Which of 11 crystals that contain gold has a Debye temperature of 246.25 K, within 8.00 K? Candidates are calculated one at a time with PET-OMat-S in UPET.

Previous calculations give these volumes per atom for the candidates.

| candidate | volume per atom (Å³) |
|---|---|
| MnAu (CsCl type) | 16.6 |
| In2CuAuSn4 (P-3m1) | 26.5 |
| FeNi2Au (Pmma) | 13.0 |
| Sc4Au4Ge3Sn (P-43m) | 21.3 |
| Al8Ag3Au4Pt (P1) | 17.3 |
| MgAuSn (half-Heusler) | 23.1 |
| AlGaAu (half-Heusler) | 19.0 |
| AlAuC2N4 (C2/m) | 12.3 |
| CoAu (P4/mmm) | 14.6 |
| GaAuO2 (R-3m) | 12.5 |
| ZnAu2GeTe4 (I-4) | 31.0 |

Earlier results for crystals that contain gold show that those with a larger volume per atom mostly have a lower Debye temperature. This guides the choice among the candidates.

1. A first calculation on AlAuC2N4 returns 430.25 K.
2. Too high. Next is MgAuSn, which has a larger volume per atom (23.1 Å³), giving 131.90 K.
3. The linear estimate from the last two results is a volume per atom of about 19.0 Å³. Of the crystals left, AlGaAu, at 19.0 Å³, is nearest, and it gives 161.35 K.
4. Too low. Next is FeNi2Au, which has a smaller volume per atom (13.0 Å³), giving 307.98 K.
5. A linear estimate from the last two results places the target near a volume per atom of 15.5 Å³. The closest remaining candidate is CoAu (14.6 Å³), which gives 247.80 K.

Close enough to 246.25 K. This crystal is the one, found after five runs.